At which strain along [100] under uniaxial stress does the density of Ni3Sn2Bi2 (Cm) reach 9.990 g/cm³, within 0.005 g/cm³? Calculations with SevenNet-0 in SevenNet answer this question. Calculations can only be run at -2, -1, 0, +1 and +2 %.

A first run at 0 % results in 9.963 g/cm³. Because stretching a crystal usually lowers its density, a value that is too low calls for a move toward -2 %. The run there gives 10.017 g/cm³. The last two runs, joined by a straight line, point to about -1.0 %. Taking the nearest setting, -1 %, gives 9.990 g/cm³. That is close enough to 9.990 g/cm³, so the search stops after three runs.